Strain along [100] under uniaxial stress as a handle on the volume per atom of AlPtMo6 (P-4m2)

The goal is to find the strain along [100] under uniaxial stress at which the volume per atom for AlPtMo6 (P-4m2) comes to 15.35 Å³, within 0.02 Å³. I ran PBEsol calculations in VASP at several settings. Only -3, -1.5, 0, +1.5 and +3 % are available as settings for the runs, so intermediate values can't be checked directly.

The first run, at 0 %, gives 15.10 Å³.

The value so far is too low. Since stretching a crystal usually gives it more volume, the next setting to try is +1.5 %, which gave 15.22 Å³.

Drawing a straight line through the last two results puts the target at roughly +3.1 %. The closest available setting, +3 %, gives 15.35 Å³.

Good enough, as it's inside the tolerance, and the search ends there.